We search 10 crystals of space group P6_3/m for a band gap of 1.051 eV, within 0.200 eV, calculating one candidate at a time with r2SCAN in VASP 6.6.1. The crystal structures had been relaxed beforehand with a different method, PBEsol.

The mean atomic mass is already known for every candidate and is listed below:

```
candidate  mean atomic mass (u)
TlFe3Te3                  107.8
Sr3AlN3                    47.4
Sn3P4                      68.6
Ca3FeN3                    31.2
Sr3InN3                    60.0
SiP2O7                     20.2
Sn3As4                     93.7
Sr3GaN3                    53.5
Sr3FeN3                    51.5
Si3N4                      20.0
```

Since earlier results for crystals of space group P6_3/m show that a higher mean atomic mass mostly comes with a smaller band gap, we choose the next candidate with this in mind.

We start with Sn3P4 and obtain a band gap of 0.000 eV.

The result is too low, so we pick Sr3GaN3, which has a lower mean atomic mass of 53.5 u. Its calculation gives 0.935 eV.

This crystal satisfies the target of 1.051 eV, which ends the search.